The task is to find the biaxial strain in its plane at which W2Se3S (single layer) has a band gap of 1.29 eV, within 0.04 eV. For this, calculations are made with PBE in VASP. Calculations can be run only at the following settings: 0, +1.2, +2.4 and +4.8 %.

To begin with, a calculation is made at 0 %. It gives 1.59 eV. A value that is too high was found at the first setting, which lies at the edge of the available range. All remaining candidates are on one side of it. +1.2 % is therefore chosen, and the result is 1.46 eV. By a linear estimate through the last two points, about +2.8 % would be needed. The run is therefore made at +2.4 %, the nearest available setting, and gives 1.27 eV. This is within the tolerance, so the search is complete.